Search among films with (101) faces that contain oxygen for a given minimum direct gap

I am looking for a crystal among 12 films with (101) faces that contain oxygen whose minimum direct gap is 7.2 eV, give or take 0.1 eV. Each candidate is calculated separately with HSE06 in the unnamed code. The candidates and their mean nearest-neighbour distances, taken from earlier calculations, are listed below.

```
candidate      crystal structure    film  mean nearest-neighbour distance (Å)
CaWO4(101)                I4_1/a  14.2 Å                                1.875
YVO4(101)                 I4_1/a   9.1 Å                                1.786
GeO2(101)               P4_12_12  12.3 Å                                1.755
CaMoO4(101)               I4_1/a  14.2 Å                                1.860
BeO(101)                P4_2/mnm  11.6 Å                                1.569
TiO2(101)               I4_1/amd  14.0 Å                                1.864
Ba3Lu2O6(101)             I4/mmm  12.6 Å                                2.248
HfO2(101)               P4_2/nmc   5.8 Å                                2.088
ScVO4(101)                I4_1/a   8.8 Å                                1.760
BiVO4(101)                I4_1/a   4.7 Å                                1.759
LaZnPO(101)               P4/nmm   7.3 Å                                2.332
Sr3Al2O6(101)             I4/mmm   3.7 Å                                1.987
```

Earlier results for films with (101) faces that contain oxygen show that those with a larger mean nearest-neighbour distance mostly have a smaller minimum direct gap. This relation guides the choice among the candidates.

For TiO2(101), the first candidate, I get 4.5 eV. Below the target, so next comes BeO(101), whose mean nearest-neighbour distance is smaller at 1.569 Å. It gives 7.2 eV. This crystal meets the criterion, so I stopped after two runs.